At which pressure does the maximum atomic spin moment of Cr2GaCo (Heusler) come to 2.321 μB, within 0.004 μB? We answer this with RPBE calculations in VASP. We can only run the calculation at 0, 1.5, 3, 4.5 and 6 GPa.

We start at 0 GPa, which gives 2.368 μB. A first run at the outermost setting gave a value that was too high. The only way to go from there is toward the other end, so we tried 1.5 GPa next and got 2.342 μB. A straight line through the last two runs reaches the target at about 2.7 GPa. The nearest available setting is 3 GPa, which gives 2.319 μB. That is within the tolerance, so the search stops here.